The biaxial strain in the (001) plane at which Co10B4TeC (I422) has the wanted mean nearest-neighbour distance

I looked for the biaxial strain in the (001) plane at which the mean nearest-neighbour distance of Co10B4TeC (I422) hits 2.0296 Å (tolerance 0.0005 Å), using MACE-MPA-0 in MACE 0.3.16. Runs are only available at -3, -2, -1 and 0 %.

The first run, at 0 %, gives 2.0388 Å. So far the result is too high. Because stretching a crystal usually moves its atoms apart, the setting moves to -1 %, which gives 2.0363 Å. Drawing a straight line through the last two results gives about -3.7 %. At -3 %, the closest setting, the result is 2.0295 Å. That is within the tolerance, so the search stops here.

The table lists every run from above in the order it was made.

```
strain (%)  mean nearest-neighbour distance (Å)
0                                        2.0388
-1                                       2.0363
-3                                       2.0295
```